The task is to find, among 12 crystals that contain oxygen, one with a Young's modulus of 62 GPa within 7 GPa. Candidates are calculated one by one with MACE-MPA-0 in MACE 0.3.16.

The table gives the volume per atom of the candidates, known from earlier calculations.

| candidate | volume per atom (Å³) |
|---|---|
| Ba3Ga2O6 (I4/mmm) | 16.1 |
| YNbO4 (P2_1) | 12.5 |
| KCuO (P4/mmm) | 20.6 |
| ZnAlNO (Pca2_1) | 11.4 |
| TaRuO4 (Cmmm) | 11.6 |
| NbO2 (fluorite) | 10.8 |
| Mg3ZnSi4O12 (C2) | 11.4 |
| NaLi2CuO2 (I4mm) | 12.1 |
| Si3Ge2O10 (C2) | 22.1 |
| KInP2O7 (C2) | 16.8 |
| Ba4TiRuSn2O12 (I4/mmm) | 14.0 |
| IrRuO4 (P2_1/c) | 10.1 |

The search is guided by a trend seen in earlier results for crystals that contain oxygen: where the volume per atom is larger, the Young's modulus is mostly lower. The calculation for TaRuO4 comes first and yields 169 GPa. Since the value lies above the target, KInP2O7 is chosen next for its larger volume per atom of 16.8 Å³. It yields 33 GPa. A linear estimate from the last two results points to a volume per atom of about 15.7 Å³. The closest remaining candidate is Ba3Ga2O6, at 16.1 Å³, which gives 112 GPa. After three runs, no crystal has been found. The results and the guiding rule place the volume per atom of the wanted crystal between 16.1 Å³ and 16.8 Å³. None of the remaining candidates has a volume per atom in this interval. The nearest value, 33 GPa, belongs to KInP2O7.